A search among films that contain yttrium for a given ionisation energy

This section reports on a search among 15 films that contain yttrium for one with an ionisation energy of 3.8 eV, with a tolerance of 0.1 eV. Each candidate is calculated in turn with r2SCAN in the unnamed code. Earlier calculations provide the band gap for every candidate, as set out in the following table.

```
candidate          crystal structure                    film  band gap (eV)
KYS2(11-20)                     R-3m                   4.1 Å            3.5
Cs2YAgF6(110)                  Fm-3m                   6.6 Å            3.6
YScInN3(110)                    I4mm                   7.0 Å            1.2
YSc3Al2In3N9(010)                  –  7 Å, Al at the surface            1.2
YSc2N3(010)                     C2/m                   9.9 Å            1.0
RbKY2F8(11-20)                     –  8 Å, Rb at the surface            7.2
Y2Hf2O7(010)                    C2/m                   4.7 Å            3.7
Ba2YNbO6(110)                  Fm-3m                   9.0 Å            2.7
YTaO4(110)                      C2/c                  14.2 Å            4.5
Y2ScAlO6(11-20)                P-6m2                   5.3 Å            3.5
Lu2YN3(010)                     Immm                   4.8 Å            0.9
YSc2In2N5(010)                  Imm2                   4.6 Å            1.4
YScN2(010)                      C2/m                   8.3 Å            0.6
Y2O3(100)                          –  11 Å, O at the surface            4.0
LaYO3(11-20)                   P-3m1                   7.5 Å            3.3
```

The choice among the candidates draws on earlier results for films that contain yttrium, in which those with a larger band gap mostly also have a higher ionisation energy. The search started from Ba2YNbO6(110), for which the calculated ionisation energy is 5.5 eV. Since the value exceeds the target, the next candidate was chosen with a smaller band gap. This is YScN2(010), at 0.6 eV, and the result was 3.0 eV. A linear estimate from the last two results suggests a band gap of roughly 1.3 eV. The closest remaining candidate is YSc2In2N5(010), with 1.4 eV, whose calculation yielded 4.0 eV. Because the result is too high, a candidate with a smaller band gap followed, namely YScInN3(110) with 1.2 eV. The calculated value is 3.8 eV. This crystal meets the requirement, and the search is accordingly closed.